# Finding the biaxial strain in the (111) plane that gives Cd4Te3Se (P-43m) a chosen strain normal to the plane

Our goal: tune the biaxial strain in the (111) plane until the strain normal to the plane of Cd4Te3Se (P-43m) comes to 0.622 %, to within 0.080 %. Each run is a SevenNet-l3i5 calculation done in SevenNet. The list of possible settings is short: -1, -0.5, +0.5 and +1 %. Nothing outside that list can be run.

First we try +0.5 %. The result is -0.407 %. The value so far is too low. We know that a crystal that is stretched in a plane usually gets thinner across it, so the next setting should be on the side this points to. That is -0.5 %, and it gives 0.405 %.

From the last two runs, a linear estimate says about -0.77 %. We go to -1 %, as close as we can get, and the result is 0.808 %. We end up with -1 % and -0.5 %, two neighbouring settings whose results bracket 0.622 % without either falling within the tolerance. The closer one is -1 %, at 0.808 %. A straight line between them crosses the target at about -0.77 %.